Task: among 14 crystals that contain lanthanum, find one with a maximum zone-centre phonon frequency without LO shift of 786.75 cm⁻¹, within 20.00 cm⁻¹. The maximum zone-centre phonon frequency without LO shift is calculated one candidate at a time with r2SCAN in the unnamed plane-wave code.

Candidates and their volume per atom, from earlier calculations:

| candidate | structure | volume per atom (Å³) |
|---|---|---|
| LaAl3Pt | I4mm | 20.41 |
| LiLaO2 | P6_3/mmc | 17.87 |
| La2MgCdAg4 | P4/mmm | 23.50 |
| La2CdSiO6 | R-3 | 12.33 |
| LaAgO2 | P6_3/mmc | 19.44 |
| LaTaPb2O6 | I4/m | 15.40 |
| LaSe | rock salt | 28.47 |
| LaZn3 | Cu3Au type | 21.90 |
| La2AsClF2 | P4mm | 20.38 |
| LaSc2S4I | P4/mmm | 30.78 |
| LaS | rock salt | 25.52 |
| LaScO3 | P-6m2 | 18.64 |
| CaLa2S4 | I-42d | 23.58 |
| Cs2LiLaI6 | Fm-3m | 45.91 |

Earlier results for crystals that contain lanthanum show that a larger volume per atom mostly goes with a lower maximum zone-centre phonon frequency without LO shift. This guides the choice.

1. The first candidate is LaScO3. Its maximum zone-centre phonon frequency without LO shift comes out as 655.99 cm⁻¹.
2. Too low. A crystal with a smaller volume per atom comes next: LaTaPb2O6, at 15.40 Å³. It gives 789.39 cm⁻¹.

That matches 786.75 cm⁻¹ within the tolerance, so this is the crystal.